## Screening crystals of space group P-6 for a target density of states near the Fermi level

Calculations with LDA in GPAW, one candidate at a time, are used to find which of 9 crystals of space group P-6 has a density of states near the Fermi level of 0.211 states/eV per atom, allowing 0.020 states/eV per atom. All values refer to crystal structures that were relaxed beforehand with r2SCAN.

What is known beforehand is the mean atomic mass of each crystal, listed in the table below.

\begin{tabular}{lr}
\hline
candidate & mean atomic mass (u) \\
\hline
Hf6FeTeS & 142.9 \\
Ti3Co3SiGe2 & 54.9 \\
Hf3Co3Si2Ge & 93.5 \\
TlPd6BBi & 118.1 \\
Ti6FeTeS & 55.9 \\
Pt6Si2Ge & 144.4 \\
AlPd6BBi & 98.4 \\
Zr6FeTeS & 84.8 \\
Ti3Co3Si2Ge & 49.9 \\
\hline
\end{tabular}

Earlier results for crystals of space group P-6 offer a useful guide: among them, a higher mean atomic mass mostly goes with a lower density of states near the Fermi level. That pattern shapes the choice of which candidate to try.

The search starts with AlPd6BBi, which gives 0.311 states/eV per atom. That is too high, so the next candidate should have a higher mean atomic mass: Hf6FeTeS, with 142.9 u. It gives 0.700 states/eV per atom. Against expectation, Hf6FeTeS takes the value away from the target. The mean atomic mass alone cannot decide the matter, and the search goes on. Being too high, the result points towards a higher mean atomic mass, so Pt6Si2Ge is tried next. Its mean atomic mass is 144.4 u, and it yields 0.211 states/eV per atom. This is within the tolerance of the target value, so this crystal is the answer.